The aim is to find the pressure at which the lattice parameter c of Pt7Si4 (Imm2) reaches 7.09 Å, to within 0.01 Å. This is determined from calculations with PBEsol in VASP. Calculations are available only at 0, 2, 4 and 8 GPa.

The search begins at 0 GPa, which gives 7.13 Å.
At this stage the result is too high. It is known that pressure usually shortens the lattice parameters, so the search moved to 2 GPa, which gave 7.11 Å.
A straight line through the last two runs reaches the target at about 4.0 GPa. The nearest available setting is 4 GPa, which gives 7.09 Å.
That is close enough to the target of 7.09 Å, and the search stops after three runs.